This search seeks the biaxial strain in the (001) plane at which the density of MgZnTe2 (P-4m2) equals 4.56 g/cm³ within 0.01 g/cm³, computed with PBE in GPAW 26.7.0. The accessible settings are restricted to -4.5, -3, -1.5 and 0 %.

We begin at 0 % and obtain 4.50 g/cm³.
The result so far is too low. Given that stretching a crystal usually lowers its density, −3 % is run next and yields 4.63 g/cm³.
From a straight line through the last two points, the target lies near −1.4 %. The run at −1.5 %, closest to it, yields 4.56 g/cm³.
With this result within tolerance, the search for 4.56 g/cm³ ends.